From a set of 12 crystals of space group Pmm2, a crystal with a shear modulus of 90 GPa is sought, with a tolerance of 3 GPa. The shear modulus is computed for one candidate at a time using PET-OMAD-S in UPET. The table below lists the previously calculated formation energy for each of the candidates.

```
candidate   formation energy (eV/atom)
Al4SbAs2N                       -0.334
AlGaSbN                         -0.184
AlIn3Sb2N2                       0.050
HfTa2MoC4                       -0.588
AlCu6Ge                         -0.121
GaIn3Sb3As                      -0.103
Ti3WSi2Ge2                      -0.419
In4SbAs2P                       -0.154
Ag5PdSn2                        -0.128
In7BAs8                         -0.071
HfNb2MoAs4                      -0.697
TaNb3Sb4                        -0.185
```

In earlier results for crystals of space group Pmm2, those with a higher formation energy have mostly shown a lower shear modulus. The search makes use of this relation when selecting candidates.

TaNb3Sb4 is taken as the first candidate. The calculated shear modulus is 63 GPa. The value lies below the target. The search therefore moves to Al4SbAs2N, whose formation energy of -0.334 eV/atom is lower, and obtains 31 GPa. The outcome for Al4SbAs2N runs against the rule of thumb, as it moves away from the target. The formation energy is therefore not a complete guide, and further candidates are considered. Since the result falls short of the target, the next candidate should have a lower formation energy. HfNb2MoAs4, at -0.697 eV/atom, is selected and yields 90 GPa. This crystal meets the criterion, and no further candidates need to be examined.